This section follows a search for the biaxial strain in the (001) plane that brings the density of BaSrTi2O6 (Cm) to 5.64 g/cm³, with a tolerance of 0.01 g/cm³, based on PBEsol runs in the unnamed plane-wave code. Runs are available at -2, -1, 0, +1 and +2 % and at no other settings, which means the setting in question can only be one of these.

The search begins at 0 %, where the result is 5.66 g/cm³. It is known that stretching a crystal usually lowers its density. With the current value too high, this pointed the search toward +2 %, and the run there gave 5.53 g/cm³. Because the target lies between the values found at 0 % and +2 %, the next setting is +1 %, where the result is 5.60 g/cm³. Although 5.64 g/cm³ falls between the results of the adjacent settings 0 % and +1 %, neither lies within the tolerance, so the search ends without a match. The best available setting is 0 %, giving 5.66 g/cm³, and interpolating linearly between the two results gives about +0.3 %.

The table below lists every run described above, in the order in which it was carried out.

| strain (%) | density (g/cm³) |
|---|---|
| 0 | 5.66 |
| 2 | 5.53 |
| 1 | 5.60 |